**Targeting a specified volume per atom in Cu3SbP (P-6m2) through control of pressure**

This search seeks the pressure for which Cu3SbP (P-6m2) has a volume per atom of 15.90 Å³, with a tolerance of 0.10 Å³. Each run is a revPBE+D3(BJ) calculation performed in VASP. Within this study, a crystal can be evaluated at 0, 5, 10 and 15 GPa only.

The first run, at 0 GPa, gives 17.90 Å³.

The result up to this point is too high. Given that pressure lowers the volume per atom, the setting 5 GPa is examined next. It gives 17.05 Å³.

A linear estimate from the two latest runs gives approximately 11.8 GPa. The nearest available setting is 10 GPa, where the result is 16.39 Å³.

The last two results, joined by a straight line, point to about 13.7 GPa. Calculation at the nearest available setting, 15 GPa, returns 15.84 Å³.

With this result inside the tolerance, the search is complete after four runs.